The task is to identify which of 11 crystals of space group P4mm that contain oxygen has a mean nearest-neighbour distance of 1.98 Å, within 0.01 Å. The mean nearest-neighbour distance is calculated with LDA in CP2K 2026.2, one candidate at a time. The candidates are listed below together with their mean atomic mass, which is known beforehand.

```json
[
  {"candidate": "CaCuSnO3", "mean atomic mass (u)": 45.1},
  {"candidate": "CaZrI2O2", "mean atomic mass (u)": 69.5},
  {"candidate": "SnPbO3", "mean atomic mass (u)": 74.8},
  {"candidate": "CoSbO3", "mean atomic mass (u)": 45.7},
  {"candidate": "AlCuO2", "mean atomic mass (u)": 30.6},
  {"candidate": "GaCuO2", "mean atomic mass (u)": 41.3},
  {"candidate": "CaTi2PbO6", "mean atomic mass (u)": 43.9},
  {"candidate": "PbTiO3", "mean atomic mass (u)": 60.6},
  {"candidate": "CdSn5O6", "mean atomic mass (u)": 66.8},
  {"candidate": "ZnPbO2", "mean atomic mass (u)": 76.1},
  {"candidate": "InCuO2", "mean atomic mass (u)": 52.6}
]
```

The choice of candidates is guided by earlier results for crystals of space group P4mm that contain oxygen, in which a higher mean atomic mass mostly accompanies a larger mean nearest-neighbour distance.

The first candidate is GaCuO2, with a calculated mean nearest-neighbour distance of 1.96 Å.

As the result falls short of the target, the next candidate should have a higher mean atomic mass. CaTi2PbO6, at 43.9 u, is chosen and yields 1.98 Å.

It is thus the crystal that was sought, and the search ends here.